**Formation energy of Ga2TeSe (P-6m2) as a function of share of Ga replaced by Al**

For Ga2TeSe (P-6m2), which share of Ga replaced by Al gives a formation energy of -0.4364 eV/atom within 0.0030 eV/atom? Calculations with LDA in GPAW 26.7.0 decide. Given: calculations can be carried out at 0, 25, 50, 75 and 100 % and at no intermediate or further setting.

First run, at 100 %: -0.4743 eV/atom. Since the first run already sat at an end of the range and came out too low, every remaining candidate lies on one side of it. Next: 75 %. Result: -0.4733 eV/atom. Right direction, too short. Next run at 50 %: -0.4454 eV/atom. Continuing in the same direction, to 25 %: -0.4372 eV/atom. The result lies within the tolerance around the target -0.4364 eV/atom. The search stops after four runs.